The biaxial strain in the (0001) plane is sought at which the birefringence of LaAlO3 (R-3c) comes to -0.001, within 0.001. The birefringence is calculated with PBEsol in the unnamed code. Runs can be made only at -4.5, -3, -1.5 and 0 %.

The first run is at 0 % and gives -0.018. The starting setting was at one end of the range, and it fell short. Hence only settings on the opposite side are left, and -3 % is tried next, giving -0.006. The last two runs, joined by a straight line, put the target near -4.2 %. Run at -4.5 %, the closest available: -0.001. This is within the tolerance, and the search ends.